The target is a Fermi velocity of 7.087 ×10⁵ m/s for TaW (Cmmm), within 0.030 ×10⁵ m/s. The setting to vary is biaxial strain in the (100) plane. Each run uses PBE in FLEUR. These calculations used fixed structures. They had been relaxed earlier with PBEsol. The settings at which a calculation may be performed are restricted to -3.6, -2.4, -1.2 and 0 %.

The search begins at 0 %. There the value is 6.619 ×10⁵ m/s. An end setting was tried first, and the value was too low. The remaining settings all lie on one side of it. Next comes -1.2 %, which gives 6.800 ×10⁵ m/s. A linear estimate from the last two runs points to about -3.1 %. The run at -3.6 % is the nearest possible. Its value is 7.242 ×10⁵ m/s. The last two runs give a straight line. That line hits the target at roughly -2.8 %. So the next run is at -2.4 %. It yields 7.082 ×10⁵ m/s. This result is within the tolerance. In total the search used four runs.